## Searching crystals that contain arsenic for a target band gap

Which of 11 crystals that contain arsenic has a band gap of 1.6 eV, within 0.1 eV? The band gap is calculated with HSEsol in VASP, one candidate at a time. The structures used here had earlier been relaxed with PBEsol. The known mean atomic masses of the candidates are listed below.

| candidate | structure | mean atomic mass (u) |
|---|---|---|
| Na3As | Fm-3m | 36.0 |
| GaIn3Sb3As | Pmm2 | 106.8 |
| NaMnAs | P4/nmm | 50.9 |
| Li3AsO4 | Pmn2_1 | 20.0 |
| TaAs | rock salt | 127.9 |
| AlGaIn4Sb2As4 | P3m1 | 91.6 |
| GaIn2As3 | I-4m2 | 87.4 |
| Al3AsP2 | P3m1 | 36.3 |
| Ga2InAs3 | P3m1 | 79.8 |
| Al4AsP3 | P-43m | 34.5 |
| In4AsP3 | I-42m | 78.4 |

The choice rests on earlier results for crystals that contain arsenic, in which a higher mean atomic mass mostly comes with a smaller band gap.

The search starts with GaIn3Sb3As, which gives 0.3 eV. The value falls short, so the next candidate has a lower mean atomic mass: Ga2InAs3 (79.8 u), giving 0.6 eV. Since the value is too low, NaMnAs follows, with its lower mean atomic mass of 50.9 u. The result is 1.5 eV. It is therefore the crystal that was sought, and no further candidates need checking.